Calculations with PBE+U in SIESTA serve to establish the biaxial strain in the (100) plane at which TiGeO4 (Cmmm) attains a band gap of 1.33 eV, within 0.01 eV. The available runs are restricted to the settings -2, -1, 0, +1 and +2 %.

The initial run is made at 0 % and gives 1.23 eV.

As the value is too low and its dependence on the setting is not yet known, the next run is placed at -2 %. It gives 1.37 eV.

From the last two runs, a linear estimate puts the target at approximately -1.4 %. The next run is therefore at -1 %, the nearest setting available, and gives 1.30 eV.

Neither -2 % nor -1 %, which are neighbours among the available settings, gives a result within the tolerance, although the target of 1.33 eV lies between them. The nearest is -1 % with 1.30 eV. Interpolating linearly, the target would be reached at about -1.4 %.